## Mo2C (P-31m): setting the mean nearest-neighbour distance through the choice of thickness of a film with (10-10) faces

I searched for the thickness of a film with (10-10) faces that gives Mo2C (P-31m) a mean nearest-neighbour distance of 2.0687 Å, accepting a deviation of 0.0020 Å. All runs used PET-OMAD-S with UPET. Runs are possible at 4.5, 9, 13.5 and 18 Å and at no other settings.

At 9 Å, the calculation gives 2.0582 Å.

Because the result is too low and the trend is not yet known, I ran a second calculation at 13.5 Å. The result was 2.0692 Å.

This lies within the tolerance, so the search ends here.